We ask what share of N replaced by As brings the mean nearest-neighbour distance of LaN (rock salt) to 3.110 Å, allowing a deviation of 0.020 Å. The answer is sought through calculations with r2SCAN in VASP 6.6.1. The search is confined to the settings 0, 25, 50, 75 and 100 %, since these are the only ones at which a run can be made.

A first calculation at 75 % yields 3.013 Å. The value so far lies below the target, but one run alone does not reveal the direction in which to move, so a second is made at 100 %, giving 3.099 Å. That is close enough to 3.110 Å, so no further run is needed.